This section describes a search among 10 crystals that contain silicon for a bulk modulus of 179.9 GPa, within a tolerance of 2.0 GPa. Each candidate was calculated in turn with PBEsol as implemented in the unnamed plane-wave code. Below, the candidates are listed together with their volume per atom from earlier calculations.

| candidate | structure | volume per atom (Å³) |
|---|---|---|
| NbSi2 | P6_222 | 14.385 |
| W2MoSi5Ge | Cm | 13.587 |
| MoSi2C3 | P3m1 | 11.086 |
| SiGe2SnO8 | Cmm2 | 9.669 |
| Ta3Si | Pm-3n | 16.312 |
| Ag2HgSiTe4 | I-42m | 30.574 |
| WMoSiC | P3m1 | 12.346 |
| HfPtSi2 | Pmn2_1 | 15.229 |
| WSiGe | P4/nmm | 14.137 |
| VW2Si6 | Fmmm | 13.109 |

Among crystals that contain silicon, a larger volume per atom mostly goes with a lower bulk modulus, according to earlier results. This guides which candidate to try next.

The search begins with NbSi2. Its bulk modulus is 187.6 GPa. The value lies above the target. A crystal with a larger volume per atom is therefore next: HfPtSi2, whose volume per atom is 15.229 Å³. It gives 179.7 GPa. The search is complete: this is the crystal being looked for.